This search targets a volume per atom of 30.00 Å³, within 0.20 Å³, for SnTe (rock salt). The variable is the biaxial strain in the (001) plane, and PBEsol calculations in VASP supply each value. We restrict the runs to -3, -1.5, 0, +1.5 and +3 %, and no intermediate settings are computed.

At +1.5 %, the first calculation yields 31.98 Å³. The value so far is too high. Since stretching a crystal usually gives it more volume, the search moves to 0 %, which gives 31.05 Å³. The two most recent runs define a straight line that meets the target at about -1.7 %. The run at -1.5 %, the nearest available setting, gives 30.13 Å³. This is within the tolerance of the target value, so the search ends.